A search for bulk modulus among crystals that contain magnesium

This search uses SevenNet-0 in SevenNet to calculate the bulk modulus of 10 crystals that contain magnesium, one at a time, until one comes to 117.68 GPa within 3.00 GPa.

The table below shows each candidate's mean nearest-neighbour distance, as found in earlier calculations.

```
candidate          mean nearest-neighbour distance (Å)
Mg4Ta2Se9 (P-3c1)                                2.589
Mg2GaCuS4 (I-42m)                                2.361
MgCu2SeS2 (P3m1)                                 2.297
MgO (P4_2/mnm)                                   1.976
Mg2SeS (R3m)                                     2.504
MgInAsSe (R3m)                                   2.625
MgGeN2 (I-42d)                                   1.942
MgMnS2 (R3m)                                     2.436
MgMn5Se3S3 (P3m1)                                2.483
CaMg3Te8 (R-3)                                   2.851
```

In earlier results for crystals that contain magnesium, a lower bulk modulus mostly came with a larger mean nearest-neighbour distance, so the mean nearest-neighbour distance serves as a guide. First up is MgMnS2, which gives 53.25 GPa. The result is below the target. Moving to a smaller mean nearest-neighbour distance, we try MgGeN2 (1.942 Å), which gives 147.85 GPa. The result is above the target. Moving to a larger mean nearest-neighbour distance, we try MgCu2SeS2 (2.297 Å), which gives 62.59 GPa. Joining the last two results with a straight line suggests a mean nearest-neighbour distance near 2.068 Å. Among those left, MgO is nearest with 1.976 Å. It comes out at 102.18 GPa. The search ends without a match. Based on the results so far and the rule guiding the search, the wanted crystal should have a mean nearest-neighbour distance between 1.942 Å and 1.976 Å, but none of the untried candidates falls in that range. The closest result was MgO's, at 102.18 GPa. This took four runs in total.